The question is which of 11 crystals of space group Pm has a density of 9.95 g/cm³, within 0.20 g/cm³. The density is calculated with PBE in the unnamed plane-wave code, one candidate after the other.

Each candidate's mean atomic mass is already known. It is listed below.

```
candidate      mean atomic mass (u)
TaCo3Ru3Mo                       95
Ni3PtSi3Ge                       66
TiNb3Ru5Mo                       93
Fe5Ni3B4                         42
Ni3PtSi2Ge2                      72
AlGa4In3As8                      78
Zn3CdO4                          47
AlGa2InAs4                       73
Si7Ge                            34
Zr2HfTiSi3Ge                     71
Cd3Ni2AgPtSn3                   111
```

Among crystals of space group Pm, a higher mean atomic mass mostly goes with a higher density. Earlier results show this, and the search uses it.

The search begins with TaCo3Ru3Mo, which gives 11.90 g/cm³. The result is above the target. Next is AlGa4In3As8, whose mean atomic mass is lower, at 78 u. It gives 5.03 g/cm³. By a straight line through the last two points, the target lies at a mean atomic mass near 90 u. We pick TiNb3Ru5Mo, with 93 u. It gives 9.94 g/cm³. The search is complete. This is the crystal it was looking for.